Target: a mean nearest-neighbour distance of 2.447 Å ± 0.001 Å for Au4Pb2SbP3 (Cm). Runs with PET-MAD-S 1.6 in UPET vary the strain along [100] under uniaxial stress until the target is met. Runs are possible only at -2, -1, 0, +1 and +2 %.

We start at 0 % and get 2.454 Å.

Because stretching a crystal usually moves its atoms apart, a value that is too high calls for a step toward -1 %. That run yields 2.449 Å.

The step moves toward the target but stops short, so we go further, to -2 %, and obtain 2.444 Å.

The search ends without a match. The target of 2.447 Å lies between the results for -2 % and -1 %, two neighbouring settings, yet both miss by more than the tolerance. -1 % comes closest and gives 2.449 Å. Linear interpolation puts the target at about -1.4 %.